**Finding the wanted ionisation energy among films that contain silver**

Which of 8 films that contain silver has an ionisation energy of 3.6 eV, within 0.1 eV? We calculate the ionisation energy for one candidate at a time with PBE in CP2K. All structures had been relaxed beforehand with r2SCAN. For each candidate the band gap is already known from previous calculations, as shown below.

<table>
<tr><th>candidate</th><th>crystal structure</th><th>film</th><th>band gap (eV)</th></tr>
<tr><td>InAgSe2(110)</td><td>I-42d</td><td>10.7 Å</td><td>1.03</td></tr>
<tr><td>AgGaS2(110)</td><td>I-42d</td><td>8.2 Å</td><td>1.79</td></tr>
<tr><td>Ag2CO3(001)</td><td>P2_1/m</td><td>9.8 Å</td><td>1.11</td></tr>
<tr><td>Ag3PS4(100)</td><td>Pmn2_1</td><td>15.1 Å</td><td>1.61</td></tr>
<tr><td>SrAgAs(11-20)</td><td>P6_3/mmc</td><td>8.9 Å</td><td>0.23</td></tr>
<tr><td>InAgS2(110)</td><td>I-42d</td><td>8.4 Å</td><td>1.30</td></tr>
<tr><td>BaAgBi(11-20)</td><td>P6_3/mmc</td><td>4.9 Å</td><td>0.85</td></tr>
<tr><td>Ag4WO4(001)</td><td>I4/mmm</td><td>9.7 Å</td><td>1.47</td></tr>
</table>

Earlier results for films that contain silver show that those with a larger band gap mostly have a higher ionisation energy. This guides the choice of the next candidate.

The first candidate is Ag3PS4(100). Its ionisation energy comes out as 5.6 eV.

We need a lower value and therefore a smaller band gap. The next candidate, BaAgBi(11-20) (0.85 eV), yields 3.6 eV.

This is the crystal the search was looking for.